Finding the share of O replaced by Se at which Cu2O (Pn-3m) reaches a target volume per atom

We sought the share of O replaced by Se at which the volume per atom of Cu2O (Pn-3m) reaches 17.8 Å³, within 0.5 Å³, using r2SCAN0 calculations in the unnamed plane-wave code. Within this study, runs can be made at 0, 25, 50, 75 and 100 % and at no other setting.

A first calculation at 25 % results in 15.3 Å³.

The value falls short of the target, and with a single run the direction is unknown. At 50 %, a second calculation gives 17.5 Å³.

Since this result is within the tolerance, no further runs were needed. In total, the search took two runs.